Selecting from crystals of space group I4/mmm a crystal of given density

The question here is which of 11 crystals of space group I4/mmm has a density of 6.2 g/cm³, within 0.3 g/cm³. The density is calculated with PBE in VASP 6.6.1, for one candidate at a time.

The mean atomic mass is already known for every candidate and is listed in the table below.

```
candidate  mean atomic mass (u)
Yb2Ti                       131
Al2BN3                       18
Rb3Sr                        86
ScAs4                        69
Si2S                         29
SrW3                        160
TlB2                         75
TeS2F2                       46
SrSn2O3                      62
TlPb2                       206
Y                            89
```

Previous calculations on crystals of space group I4/mmm indicate that the density is mostly higher where the mean atomic mass is higher. This relation, limited to crystals of space group I4/mmm, is used to choose the next candidate.

We begin with ScAs4, for which the calculation gives 4.2 g/cm³. To raise the result, a crystal with a higher mean atomic mass is chosen, namely Y at 89 u, and it yields 4.6 g/cm³. A straight line through the last two results puts the target at a mean atomic mass of about 169 u. Of the candidates left, SrW3 comes nearest, with 160 u, and it gives 13.9 g/cm³. Since the result exceeds the target, we turn to a lower mean atomic mass and take Yb2Ti, with 131 u, which gives 7.1 g/cm³. With the value of 7.1 g/cm³ for Yb2Ti as the nearest result, the search has reached its end. What has been computed so far, read together with the rule that shaped the search, requires a mean atomic mass between 89 u and 131 u. Among the candidates still untried, none has a mean atomic mass in that range.